### Finding a crystal with a given band gap among crystals of space group Pmmn

The aim is to find, among 15 crystals of space group Pmmn, one with a band gap of 1.317 eV, within a tolerance of 0.100 eV. The calculations use LDA in Quantum ESPRESSO and are done one candidate at a time. Earlier calculations give the volume per atom for every candidate, as shown in the following table.

```
candidate  volume per atom (Å³)
Ni3Mo                      11.1
ZrGeO4                     10.2
ZrTiO4                     10.1
ZrHfO4                     10.7
ScInN2                     11.5
Ti3Cu2Ag                   14.1
ZrSiO4                      9.8
Ag2PdSn                    16.5
YScN2                      12.4
KNO3                       12.1
ZrTiSi4                    14.8
ScAlN2                      9.6
V2O5                       11.5
AlNi                       11.5
Ti3AlCu2                   14.0
```

In earlier results for crystals of space group Pmmn, the band gap was mostly smaller when the volume per atom was larger. The next candidate is chosen with this in mind.

We start with YScN2. Its band gap is 0.000 eV. Since the value falls short of the target, ZrGeO4 was taken next because of its smaller volume per atom of 10.2 Å³. The result is 1.309 eV. The search therefore ends with this crystal.